We seek the biaxial strain in the (100) plane that brings the maximum zone-centre phonon frequency without LO shift of SrTi2PbO6 (Pmm2) to 659.0 cm⁻¹. The tolerance is 3.0 cm⁻¹. Calculations use PBEsol in VASP. Calculations are available only at 0, +0.8, +1.6 and +2.4 %.

At 0 %, the result is 717.3 cm⁻¹. The search began at an end of the available settings. That result exceeds the target. The next candidate is +1.6 %, on the only side left. It yields 674.4 cm⁻¹. A straight line through the last two runs reaches the target at about +2.17 %. The nearest available setting is +2.4 %. It gives 658.7 cm⁻¹. The target is reached within the tolerance. In total, three runs were made.